### Locating the biaxial strain in the (10-10) plane at which AlGaPN (P3m1) reaches a target volume per atom

The question is which biaxial strain in the (10-10) plane brings the volume per atom of AlGaPN (P3m1) to 15.28 Å³, within 0.03 Å³. Calculations with PBEsol in VASP answer it. The available settings are limited to -3, -2, -1 and 0 %.

The first run, at 0 %, gives 15.43 Å³. The result so far is too high, and stretching a crystal usually gives it more volume. This points to -1 %, which gives 15.28 Å³. This meets the target of 15.28 Å³ within tolerance, so no further runs are needed.